Tuning the minimum direct gap of WSeS (P-3m1) through the number of layers

This page records a search for the number of layers that gives WSeS (P-3m1) a minimum direct gap of 1.85 eV, within 0.01 eV. All runs were made with PBE in CP2K. The calculations were done on structures that had previously been relaxed with PBE+D3(BJ). Only the settings 1, 2, 3 and 5 layers can be used for the runs.

First, 5 layers is tried. This gives 1.76 eV.

Too low a value was returned by the first run, made at an extreme setting. This left settings on a single side, of which 3 layers was taken next. It gave 1.77 eV.

Since the last step was in the right direction but too small, 2 layers is calculated next, yielding 1.78 eV.

The search is continued in the same direction, to 1 layer. This gives 1.85 eV.

The target of 1.85 eV is reached within the tolerance. No further settings were tried.